**Searching among crystals of space group R3 that contain antimony for a given bulk modulus**

We have 16 crystals of space group R3 that contain antimony and want one with a bulk modulus of 101.32 GPa, allowing 5.00 GPa. Calculations with PET-OMat-S in UPET are made for one candidate at a time.

Earlier calculations give the following values of volume per atom for the candidates.

```
candidate	volume per atom (Å³)
AlGa5Sb3P3	25.41
CdFeCoSb2P6O24	13.08
Pt4BiSb7	23.78
MgTiSb2S6	22.75
SrMnFeSbO6	12.17
NaFeSb2O6	13.96
LaTi2SbO6	12.88
AlGa5Sb3As3	26.97
FeNi2SbO6	10.90
Pt4Bi7Sb	26.20
AlNi2SbO6	10.27
Ti3Nb3SnSb	18.39
Zr3Nb3SnSb	20.57
AlGa5Sb6	30.08
Hf3Nb3SnSb	20.24
K6NbSbSe8	33.98
```

We let earlier results for crystals of space group R3 that contain antimony guide the choice. In those, a larger volume per atom mostly came with a lower bulk modulus.

The first candidate is MgTiSb2S6, and its bulk modulus comes out as 38.82 GPa.

The value lies below the target. Moving to a smaller volume per atom, we calculate CdFeCoSb2P6O24, whose volume per atom is 13.08 Å³, and get 69.23 GPa.

The result is below the target. We therefore try AlNi2SbO6, with a smaller volume per atom of 10.27 Å³, and obtain 186.62 GPa.

A straight line through the last two results puts the target at a volume per atom of about 12.31 Å³. Among the crystals left, SrMnFeSbO6 comes nearest, with 12.17 Å³, and it gives 116.45 GPa.

By a straight-line estimate, we want a volume per atom of about 12.58 Å³. The remaining candidate closest to this is LaTi2SbO6, at 12.88 Å³, and it gives 101.77 GPa.

This crystal meets the requirement, which completes the search.